**Search over pressure for a prescribed bulk modulus in SrSiO3 (cubic perovskite)**

Calculations with AFQMC in the unnamed code were used to find the pressure that brings the bulk modulus of SrSiO3 (cubic perovskite) to 279 GPa within 5 GPa. The computed settings are restricted to 0, 5, 10 and 15 GPa.

At 10 GPa, the first calculation yields 270 GPa. Too low. With only one run, the direction is unknown, so 5 GPa was tried next. The result is 257 GPa.

A linear estimate based on the last two runs gives about 13.5 GPa. Of the available settings, 15 GPa is closest. It yields 295 GPa. Neither 10 GPa nor 15 GPa, which are neighbouring settings, gives a result within the tolerance of the target, although the target of 279 GPa lies between their results. The closer of the two is 10 GPa, at 270 GPa. The target would be reached at about 11.8 GPa on a straight line between them.